Finding the right share of Ga replaced by Sc for a chosen Poisson's ratio in ZnGa2O4 (spinel)

At which share of Ga replaced by Sc does the Poisson's ratio of ZnGa2O4 (spinel) reach 0.295, within 0.001? Calculations with PBE in the unnamed plane-wave code can answer this. Runs were possible at a fixed set of settings only. These were 25, 50, 75 and 100 %.

The first run is at 100 %. It gives 0.284. The search began at an extreme setting. The result came out too low. Only settings on one side can raise it, so 75 % is next. The new value is 0.296.

This is close enough to the target of 0.295. The search stops after two runs. Between the runs, interpolation places the exact target of 0.295 at around 77.1 %.